Our task is to find, among 12 crystals that contain niobium, a crystal whose formation energy is −0.5440 eV/atom, within 0.0400 eV/atom. We use optB86b-vdW in VASP and calculate one candidate after another. From earlier calculations we already know the volume per atom of each candidate. Here they are:

```
candidate   structure  volume per atom (Å³)
TiTaNb2N4      P4/mmm                10.548
NbPt2          I4/mmm                16.241
NbN         NiAs type                10.607
NbFeTe2Se2      P-6m2                22.634
HfNbSi2        P4/mmm                17.924
Ti2NbMoC4        P2/m                10.423
NbVN2           P-6m2                 9.594
NbN          P6_3/mmc                10.983
HfNbGe2        P4/mmm                18.967
NbIr           P4/mmm                15.843
NbMo2CN2         P3m1                10.451
HfNbC2         P4/mmm                11.831
```

For crystals that contain niobium, a larger volume per atom mostly goes with a higher formation energy, as earlier results show. That helps us decide which candidate to try.

For HfNbC2, the first one we try, the formation energy is −0.8372 eV/atom. Since the result is too low, the next candidate should have a larger volume per atom. We take NbIr (15.843 Å³) and get −0.5558 eV/atom. This crystal meets the target of −0.5440 eV/atom, so no more candidates need to be checked. In total the search took two runs.